**Search for the number of layers at which GaS (P6_3/mmc) reaches a given minimum direct gap**

At which number of layers does the minimum direct gap of GaS (P6_3/mmc) reach 1.94 eV, within 0.04 eV? Calculations with PBE+D3(BJ) in GPAW answer this. Each run must use one of the following settings: 1, 2, 3 and 4 layers.

Starting at 2 layers, the result is 2.18 eV. This is too high, and one run does not show which way to go, so a second run is made at 4 layers. It gives 1.82 eV. With the target between the results at 2 layers and 4 layers, the run at 3 layers gives 1.96 eV. That is close enough to 1.94 eV, and no further runs are made.